The aim is to find, among 10 crystals of space group Pm, a crystal with a shear modulus of 40 GPa, accepted within 4 GPa. Each candidate is calculated separately with SevenNet-l3i5, using SevenNet.

The table below lists the mean nearest-neighbour distance of each candidate, taken from earlier calculations.

| candidate | mean nearest-neighbour distance (Å) |
|---|---|
| Cr3FeCoMoB4 | 2.037 |
| LaLuY2O6 | 2.276 |
| SrZrSnPbO6 | 2.168 |
| Zr4Nb2CN5 | 2.253 |
| Ag2PdSn | 2.877 |
| ScZn2GaIn2O8 | 2.021 |
| Ga4In2Sb3As2P | 2.557 |
| Na2TaNbO6 | 2.050 |
| CoAg4PdSn2 | 2.820 |
| Ni3PtGe4 | 2.397 |

In earlier results for crystals of space group Pm, the shear modulus mostly falls as the mean nearest-neighbour distance rises, so that a larger mean nearest-neighbour distance goes with a lower shear modulus. The candidates are chosen accordingly.

The first candidate is SrZrSnPbO6, with a calculated shear modulus of 61 GPa. The last result exceeds the target, so LaLuY2O6 is calculated next, with a larger mean nearest-neighbour distance of 2.276 Å. It gives 40 GPa. This value matches 40 GPa within the tolerance, so this crystal is the one that was looked for.